Calculations with mBJ in VASP 6.6.1 were performed for one candidate at a time, to identify which of 10 crystals of space group P4_2/nmc has a band gap of 6.2 eV within 0.3 eV. All crystal structures were relaxed beforehand with PBEsol. For all candidates, the mean atomic mass is already known and is given in the following table.

```
candidate,mean atomic mass (u)
ZrSe2,83.06
ZrO2,41.07
Zn3P2,51.62
TiO2,26.62
HfSe2,112.14
Ca4OF6,26.39
HfO2,70.16
Mg4OF6,20.66
NaBH4,6.31
NaGaH4,16.12
```

Within crystals of space group P4_2/nmc, earlier results link a higher mean atomic mass to a smaller band gap in most cases. The candidates were chosen on this basis.

1. For TiO2, the first candidate, the calculated band gap is 3.5 eV.
2. To raise the result, a candidate with a lower mean atomic mass was selected: NaBH4, with 6.31 u. It gives 9.1 eV.
3. Linear estimate: a mean atomic mass of about 16.83 u. Nearest remaining candidate: NaGaH4, with 16.12 u. Result: 6.0 eV.

With this result within the tolerance, the search is complete. It required three runs.